**Which strain along [0001] under uniaxial stress gives the wanted band gap for MgZnO2 (P3m1)**

For MgZnO2 (P3m1), I need the strain along [0001] under uniaxial stress that brings the band gap to 1.808 eV, within 0.005 eV. The runs use vdW-DF-C09 in SIESTA 5.4.2. Only -3, -1.5, 0, +1.5 and +3 % can be computed, so I stay with those.

Starting point 0 %. Result: 1.836 eV. Too high. One run does not show which way to go, so I try +3 %. It gives 1.780 eV.

Drawing a straight line through the last two results, I expect the target at about +1.5 %. At +1.5 %, the nearest setting, the result is 1.810 eV. That is within the tolerance, so I stop here.